### The mean nearest-neighbour distance of crystals of space group P2_1/c: a screening study

Which of 11 crystals of space group P2_1/c has a mean nearest-neighbour distance of 2.201 Å, within 0.020 Å? The mean nearest-neighbour distance is calculated with PBEsol in Quantum ESPRESSO 7.5, one candidate at a time.

The candidates and their known mean atomic mass are as follows.

| candidate | mean atomic mass (u) |
|---|---|
| HfWO4 | 71 |
| OsP4 | 63 |
| TiO2 | 27 |
| Sr2TaBiO6 | 66 |
| GeSnO4 | 43 |
| Ba2TaBiO6 | 76 |
| LiScN2F2 | 20 |
| RbAuCl4 | 71 |
| NaBO2 | 16 |
| SnSiO4 | 35 |
| Ca2TaBiO6 | 57 |

Among crystals of space group P2_1/c, those with a higher mean atomic mass have mostly had a larger mean nearest-neighbour distance in earlier results, and the search uses this as a guide. Candidate 1 is NaBO2, and the result is 1.588 Å. The result is too low. The next candidate, HfWO4, has a higher mean atomic mass (71 u) and gives 2.008 Å. The value lies below the target, so Ba2TaBiO6, whose mean atomic mass is higher at 76 u, is calculated next. It gives 2.183 Å. This matches the target within the tolerance, so this crystal is the one sought.